Which of these 10 crystals with the rock-salt structure has a mean nearest-neighbour distance of 3.04 Å, within 0.03 Å? To find out, I calculate the mean nearest-neighbour distance for one candidate at a time with rSCAN in GPAW 26.7.0. For every candidate the mean atomic mass is already available, as shown in the following table.

```
candidate	mean atomic mass (u)
NaI	74.95
KI	83.00
RbI	106.18
LiI	66.92
CsH	66.96
MgSe	51.64
CdTe	120.00
PbSe	143.09
LiH	3.97
YSe	83.94
```

For crystals with the rock-salt structure, earlier results suggest that the mean atomic mass and the mean nearest-neighbour distance mostly rise together: a higher mean atomic mass tends to mean a larger mean nearest-neighbour distance. I chose the candidates with this in mind.

First came NaI. Its mean nearest-neighbour distance came out at 3.23 Å. Since the result is above the target, I moved to a lower mean atomic mass and took MgSe (51.64 u), which gave 2.74 Å. Drawing a straight line through the last two results, the target should lie near a mean atomic mass of 65.91 u. The closest remaining candidate is LiI (66.92 u), which gave 3.02 Å. Since that is close enough to 3.04 Å, this crystal is the one the search was meant to find, and the search ends after three runs.